Screening crystals of three elements by band gap

We search 11 crystals of three elements for one with a band gap of 2.244 eV within 0.100 eV, calculating the band gap with r2SCAN in VASP for one candidate at a time.

The following table gives the mean atomic mass of each candidate, available before the search.

| candidate | structure | mean atomic mass (u) |
|---|---|---|
| NaGaS2 | I-42d | 39.2 |
| V2Si2O7 | Fd-3m | 24.5 |
| Na3YF6 | Fm-3m | 27.2 |
| TiIrRu2 | P4/mmm | 110.6 |
| InPbO2 | P4/mmm | 88.5 |
| Sn8SeS7 | P2/m | 78.3 |
| AlInS3 | R3c | 47.6 |
| YSc2N3 | C2/c | 36.8 |
| SiBi12O20 | I23 | 86.5 |
| NaAuAs | P6_3/mmc | 98.3 |
| Al2CuRh | P4mm | 55.1 |

We rely on earlier results for crystals of three elements, in which a higher mean atomic mass mostly accompanies a smaller band gap, to select among the candidates.

For NaGaS2, the first candidate, we obtain a band gap of 3.284 eV. The value exceeds the target, and we choose Al2CuRh, whose mean atomic mass is higher at 55.1 u. It gives 0.000 eV. The straight line through the last two results meets the target at a mean atomic mass of about 44.2 u, so AlInS3, with 47.6 u, comes next. It gives 2.210 eV. This crystal therefore matches the target of 2.244 eV, and the search stops after three runs.